We look for the share of Cl replaced by I that brings the band gap of Cs2SnPbCl6 (P4/mmm) to 1.35 eV, to within 0.04 eV, calculating with HSEsol in VASP. We took the crystal structures as relaxed beforehand with PBE. Only the settings 0, 16.7, 50, 83.3 and 100 % were available for the calculations.

We start at 16.7 %, which gives 1.85 eV.

Since the value is too high and one run leaves the direction open, we add a run at 0 %, giving 2.08 eV.

The straight line through the last two points meets the target at roughly 53 %. At 50 %, the closest available setting, the result is 1.61 eV.

A straight line through the last two runs reaches the target at about 78 %. The nearest available setting is 83.3 %, which gives 1.53 eV.

Still short of the target after a step in the right direction, we move on to 100 % and get 1.34 eV.

The result is within the tolerance, so the search is complete after five runs in total.

Between the runs, an interpolation gives about 99.1 % for exactly 1.35 eV.